At which biaxial strain in the (001) plane does RuSi (P2_13) reach a mean nearest-neighbour distance of 2.3755 Å, within 0.0005 Å? We settle this with r2SCAN calculations done in the unnamed plane-wave code. The calculations can be done at -1.5, -0.75, 0, +0.75 and +1.5 % and at no other settings.

Our first calculation was done at -1.5 %. It gives 2.3738 Å. Our current value was too low. Physics helps here: stretching a crystal usually moves its atoms apart. That fixes the side of the next setting, -0.75 %, and the run there gave 2.3757 Å. This result is inside the tolerance, so the search is complete.